The goal is a band gap of 0.56 eV for PtSnS4 (P2/m), give or take 0.02 eV. The question is what biaxial strain in the (100) plane gets there. We use PBE calculations in CP2K 2026.2 to find out. These calculations start from structures that were already relaxed with PBE+D3(BJ). Runs were possible at a fixed set of settings only. These were -2, -1, 0, +1 and +2 %.

The search begins at 0 %, with a result of 0.69 eV.

The result is above the target. We need a second point to learn the direction. At +1 %, we get 0.57 eV. That meets the target of 0.56 eV, so the search is over.